A value of the biaxial strain in its plane is sought for which WS2 (single layer) has a minimum optical phonon frequency of 258.62 cm⁻¹, within 0.50 cm⁻¹. The minimum optical phonon frequency is calculated with MACE-MPA-0 using MACE. Runs are limited to the following settings: -0.75, 0, +0.75 and +1.5 %.

At −0.75 %, a value of 265.71 cm⁻¹ is obtained. The first run was made at an extreme of the available settings, and the value obtained was too high. Only the settings on one side therefore remain, and 0 % is taken next. It gives 262.24 cm⁻¹. A linear estimate from the last two results places the target near +0.78 %. The closest setting available is +0.75 %, which yields 258.65 cm⁻¹. With this result inside the tolerance, the search is complete after three runs.

A complete record of the runs, arranged in the order of execution, is given in the table below.

```
strain (%)  min. optical phonon at Γ (cm⁻¹)
−0.75                                265.71
0                                    262.24
0.75                                 258.65
```